## Strain along [100] under uniaxial stress required for a chosen transverse strain in Nb2O5 (Cmmm)

The aim is to find the strain along [100] under uniaxial stress at which Nb2O5 (Cmmm) has a transverse strain of 0.80 % to within 0.08 %, using PBE in VASP 6.6.1. Calculations can only be run at the following settings: -2.4, -1.2, +1.2 and +2.4 %.

A first calculation at +2.4 % yields -0.71 %. Because a crystal that is stretched in one direction usually shrinks across it, a result that is too low calls for a move towards -1.2 %. That run gives 0.38 %. From the last two runs, a linear estimate gives roughly -2.6 %. The run at -2.4 %, the closest available, yields 0.79 %. That is within the tolerance of the target, so the search stops here.